### Search for the biaxial strain in the (100) plane that gives HfTi3O8 (C2/m) the wanted volume per atom

Using MACE 0.3.16 with MACE-MPA-0+D3(BJ), a series of runs for HfTi3O8 (C2/m) was made to locate the biaxial strain in the (100) plane that gives a volume per atom of 11.287 Å³ to within 0.020 Å³. Only the settings 0, +1.5, +3 and +4.5 % were accessible in the calculations.

A value of 10.976 Å³ is obtained in the first run, at 0 %. So far the result is too low, and stretching a crystal usually gives it more volume. The search therefore moves to +3 %, where the value is 11.191 Å³.

From a straight line through the two most recent results, the target should be met at roughly +4.3 %. At +4.5 %, the nearest available setting, the result is 11.301 Å³. Since this is within the tolerance, no further runs are needed, and the search is complete after three runs.

In the table that follows, each run mentioned above appears in the order in which it was performed.

```
strain (%)  volume per atom (Å³)
0                         10.976
3                         11.191
4.5                       11.301
```